For Pt (fcc), we seek the share of Pt replaced by Pd that brings the density to 16.939 g/cm³, allowing a deviation of 0.200 g/cm³. The values come from UPET calculations with PET-OMat-S. Calculations are available at 0, 37.5, 50, 75 and 100 % and at no other settings.

At 75 %, the starting point, the result is 13.933 g/cm³. Too low as it stands, the result leaves open which direction to take, so a second calculation follows at 50 %. It yields 16.270 g/cm³.

Fitting a straight line to the last two runs gives an estimate of about 43 % for the target. With 37.5 % as the nearest available setting, the result is 17.415 g/cm³. Between 37.5 % and 50 %, two adjacent settings, the target of 16.939 g/cm³ is passed, but both results miss it by more than the tolerance. Of these, 37.5 % comes nearest, at 17.415 g/cm³. Linear interpolation places the target at about 43 %.